# Finding the pressure that gives LaCrAsO (P4/nmm) the wanted maximum atomic spin moment

At which pressure does the maximum atomic spin moment of LaCrAsO (P4/nmm) come to 2.04 μB, within 0.01 μB? Calculations with PBEsol in GPAW 26.7.0 answer this. For this exercise, the available settings are limited to 0, 1.5, 3, 4.5 and 6 GPa.

The search begins at 3 GPa, which gives 2.01 μB.

At this point the result is too low, but one run cannot show the direction. A second run at 6 GPa yields 1.93 μB.

The last two runs, joined by a straight line, point to about 1.9 GPa. At 1.5 GPa, the nearest setting available, the result is 2.04 μB.

With this, the result is within the tolerance and we stop after three runs.